The density of AlPtW6 (Pm-3) depends on the biaxial strain in the (001) plane. The aim is a value of 17.79 g/cm³, within 0.02 g/cm³. The runs use PET-OMAD-S in UPET. Calculations are available only at 0, +0.5, +1 and +1.5 %.

The first run is at 0 %. It gives 17.92 g/cm³. A result that is too high calls for a change of setting. The change is chosen because stretching a crystal usually lowers its density. +1 % is taken next. It yields 17.66 g/cm³. The last two runs define a straight line. It meets the target at about +0.50 %. The next run is at +0.5 %, the nearest available setting, and gives 17.79 g/cm³. The tolerance is met. The search took three runs in total.